The question is which of 11 films with (001) faces has an electron affinity of 5.26 eV, within 0.20 eV. The electron affinity is calculated with SCAN in VASP, one candidate after the other. The crystal structures were relaxed with PBEsol before these calculations.

The following table gives the known band gap of the candidates. All values are from earlier calculations.

| candidate | crystal structure | film | band gap (eV) |
|---|---|---|---|
| PtP2(001) | Pa-3 | 11.4 Å | 0.358 |
| ZrO2(001) | I4_1/amd | 13.3 Å | 3.643 |
| NaF(001) | rock salt | 9.3 Å | 6.550 |
| YN(001) | – | 15 Å, Y at the surface | 0.520 |
| Sc3Al2N5(001) | Immm | 22.8 Å | 0.916 |
| TiO2(001) | Pnma | 13.5 Å | 3.032 |
| MgO(001) | rock salt | 8.4 Å | 4.174 |
| PbSe(001) | rock salt | 15.3 Å | 0.842 |
| GeO2(001) | rutile | 8.7 Å | 1.066 |
| Ti3SeO5(001) | – | 14 Å, Se at the surface | 1.897 |
| YNbO4(001) | P2/c | 7.9 Å | 3.972 |

Among films with (001) faces, a larger band gap mostly goes with a smaller electron affinity. Earlier results show this, and the search uses it. The search begins with TiO2(001), which gives 3.88 eV. This falls short. The next candidate, GeO2(001), has a smaller band gap of 1.066 eV. Its result is 6.38 eV. A straight line through the last two results puts the target at a band gap of about 1.947 eV. Among those left, Ti3SeO5(001) comes nearest (1.897 eV). It gives 5.06 eV. This crystal is the match. The search took three runs.